The mean nearest-neighbour distance of BaZrO3 (cubic perovskite) should reach 2.254 Å, within 0.001 Å. The share of Zr replaced by Hf needed for this is found from PBEsol calculations in the unnamed code. Calculations are available only at the following settings: 0, 25, 50 and 75 %.

The first run, at 25 %, gives 2.258 Å.

The result lies above the target, and one run cannot show which way to move. The run at 50 % gives 2.254 Å.

The result meets the target of 2.254 Å within the tolerance, so no further run is needed. The search took two runs.